This page tracks a search among 12 films that contain gallium. The goal is a band gap of 0.403 eV, give or take 0.060 eV. Candidates are calculated one by one with PBEsol in the unnamed code. We already have mean nearest-neighbour distances for all candidates from earlier calculations. They are listed below.

```
candidate	crystal structure	film	mean nearest-neighbour distance (Å)
YGaPt2(10-10)	P6_3/mmc	11.3 Å	2.629
Th4AlGa(101)	–	9 Å, Ga at the surface	3.009
Sc4AlGaN6(010)	C2/m	9.2 Å	2.049
AlGa4InAs6(010)	Cm	18.2 Å	2.454
VGa2ReSi2(100)	–	8 Å, Ga at the surface	2.547
Ti2Ga(10-10)	P6_3/mmc	15.5 Å	2.592
GaInAsP(010)	Cm	6.1 Å	2.429
Al2Ga2SiO8(001)	C2/m	7.5 Å	1.795
Ga4BSb2As3(11-20)	R3m	6.0 Å	2.391
GaBSb2(11-20)	R3m	8.0 Å	2.346
LuGaO3(001)	C2/m	17.9 Å	1.902
Al3Ga2Sb5(100)	C2	14.6 Å	2.666
```

In earlier results for films that contain gallium, candidates whose mean nearest-neighbour distance is larger mostly have a band gap that is smaller. We rely on this when choosing.

For Al2Ga2SiO8(001), the first candidate, we get 1.577 eV.

Above target. The next choice is AlGa4InAs6(010), with a larger mean nearest-neighbour distance of 2.454 Å. Its result is 0.762 eV.

A straight line through the last two points hits the target near a mean nearest-neighbour distance of 2.744 Å. The best remaining match is Al3Ga2Sb5(100), at 2.666 Å. Its result is 0.382 eV.

The result is close enough to the target. So this crystal is the one we wanted.